# The band gap of crystals that contain gallium and the search for a target value

The search is among 9 crystals that contain gallium. The target is a band gap of 3.46 eV, within 0.10 eV. Calculations are made singly, with PBEsol in Quantum ESPRESSO. The mean atomic mass of each candidate is available beforehand. It is shown here.

| candidate | mean atomic mass (u) |
|---|---|
| Al2Ga2P3Cl3 (C2) | 39 |
| MnGaPt2 (Heusler) | 129 |
| Al2GaBN4 (Cm) | 24 |
| YGa2InN4 (Pmmm) | 50 |
| GaIn3Sb3As (Amm2) | 107 |
| GaIn3N4 (Pm) | 59 |
| AlGaInBP4 (Cm) | 43 |
| Y2AlGaO6 (P-6m2) | 37 |
| AlGa2InP4 (P-4m2) | 51 |

Earlier results for crystals that contain gallium show that those with a higher mean atomic mass mostly have a smaller band gap. This is used to guide the choice. For YGa2InN4, taken first, a band gap of 0.00 eV is found. The value is too low. The next candidate, Al2GaBN4, has a lower mean atomic mass (24 u). For it, 3.39 eV is obtained. This crystal meets the requirement. The search is finished after two runs.